Finding the strain along [11-20] under uniaxial stress that gives CdS (NiAs type) the right volume per atom

To settle which strain along [11-20] under uniaxial stress yields a volume per atom of 20.133 Å³ for CdS (NiAs type), within 0.009 Å³, a series of PBEsol calculations was run in VASP. Runs are available at -1, 0, +1 and +2 % and at no other settings.

A first calculation at 0 % yields 20.080 Å³. So far the result is too low. Physics offers a guide here: stretching a crystal usually gives it more volume. Following that hint, the next run uses +1 % and yields 20.137 Å³. This is within the tolerance of the target value, so no further runs are needed. An interpolation between the runs puts the point of exactly 20.133 Å³ at roughly +0.93 %.